Using PBE in CP2K 2026.2, we look for the biaxial strain in the (001) plane at which TaNbAsP (Pmm2) has a volume per atom of 16.544 Å³, give or take 0.030 Å³. We can only run the calculation at -1.5, -0.75, 0, +0.75 and +1.5 %.

Our first run is at 0 % and gives 16.817 Å³.

The value so far is too high. Since stretching a crystal usually gives it more volume, the next setting to try is -1.5 %, which gave 16.559 Å³.

This is close enough to the target of 16.544 Å³, and the search ends after two runs.